### Matching a required formation energy within a set of crystals that contain lead

Among 14 crystals that contain lead, a crystal with a formation energy of −0.71 eV/atom, within 0.10 eV/atom, was sought. Candidates were calculated one after another using MACE-MPA-0 in MACE. Values of volume per atom for each candidate, taken from earlier calculations, were as follows.

```
candidate               volume per atom (Å³)
Ba3ZrPb2O9 (P-3m1)                     16.09
Zn3PbS4 (P3m1)                         23.25
KPbAs (P6_3/mmc)                       35.84
BaPbP (P-6m2)                          31.97
Pb4TeSeS2 (P2/m)                       30.05
Zr2HfPb3Se9 (P3m1)                     30.28
Ba4NbRuPb2O12 (I4/mmm)                 15.55
Ba8Pb2AsP (Amm2)                       42.24
CaPb3 (Cu3Au type)                     30.34
Si2Ge3Pb2C (Pmm2)                      22.76
Ti2SiPb3O9 (P4/mmm)                    12.00
Ge7Pb (I-42m)                          25.25
BaSrPb2O6 (P4mm)                       16.21
La2ZrPbO6 (P4/mmm)                     15.73
```

In earlier results for crystals that contain lead, a higher formation energy was mostly found where the volume per atom was larger. This trend guided the search.

The search began with Pb4TeSeS2, whose formation energy came out as −0.50 eV/atom.

Being too high, the value called for a crystal with a smaller volume per atom. Zn3PbS4, at 23.25 Å³, was chosen and gave −0.66 eV/atom.

Zn3PbS4 met the target with −0.66 eV/atom, after two runs.